Here is how I found the biaxial strain in the (0001) plane at which YAuO2 (P6_3/mmc) has a birefringence of -0.1426, to within 0.0008. All runs were done with PBEsol in VASP. I should add that I can only run the calculations at -0.5, 0, +0.5 and +1 % and at nothing in between.

The first run, at 0 %, gave -0.1365.

Since the result was too high and one point alone gives no direction, I added a run at -0.5 %, which came out at -0.1423.

Since this lies within the tolerance, the search was complete after two runs.